For Al2CuAuSe4 (I-4), we search for the pressure that brings the volume per atom to 21.966 Å³, accepting any result within 0.050 Å³. All runs use PBEsol in VASP. Runs are available at 0, 1, 2 and 4 GPa and at no other settings.

We begin at 0 GPa and obtain 22.542 Å³.

The value obtained so far is too high. Since pressure lowers the volume per atom, the next run uses 1 GPa, which gives 22.239 Å³.

Fitting a straight line through the last two runs, we expect the target near 1.9 GPa. The closest setting available is 2 GPa, and there the result is 21.958 Å³.

That is within the tolerance, and the search stops here, after three runs in total.